The aim here is to find the biaxial strain in the (0001) plane at which Zn5TeSeS3 (R3m) attains a volume per atom of 22.278 Å³, to within 0.060 Å³. The answer comes from calculations with PBE, run in VASP 6.6.1. Within this study, a crystal can be computed at -3.6, -2.4, -1.2 and 0 % only.

At -3.6 %, the starting point, the calculation returns 21.496 Å³. It is well established that stretching a crystal usually gives it more volume. As the current result was too low, the setting -1.2 % was the sensible next choice, and it returned 22.253 Å³. The result falls within the tolerance, which concludes the search.